Among 12 crystals that contain scandium, we look for one with a shear modulus of 27 GPa, within 4 GPa. We calculate candidates one by one with PBEsol in VASP.

Previous calculations supply the volume per atom for all candidates, which the table shows.

| candidate | volume per atom (Å³) |
|---|---|
| Sc2TaNbO8 (C222) | 13.081 |
| Sc3Al2InN6 (Pmm2) | 10.547 |
| Sc3TiRu4 (Im-3m) | 15.388 |
| Sc3Au2Pt (P-3m1) | 18.363 |
| ScAlGa2N4 (P-42m) | 11.836 |
| Y3ScAg4 (Im-3m) | 22.084 |
| Sc2BiSb (P4/mmm) | 25.365 |
| Sc2NiPd (Heusler) | 16.431 |
| YScIn2N4 (Cm) | 12.678 |
| Sc2Al3InN6 (P-3m1) | 9.979 |
| ScTiRu2 (P4/mmm) | 14.922 |
| Sc2Al3Ni (P-3m1) | 16.265 |

Earlier results for crystals that contain scandium show that those with a larger volume per atom mostly have a lower shear modulus. We use this to guide the choice. For Sc3Al2InN6, our first candidate, the shear modulus is 142 GPa. The value is too high. Next comes Y3ScAg4, whose volume per atom of 22.084 Å³ is larger, and it gives 29 GPa. The result lies within the tolerance of the target, which makes this the crystal we seek.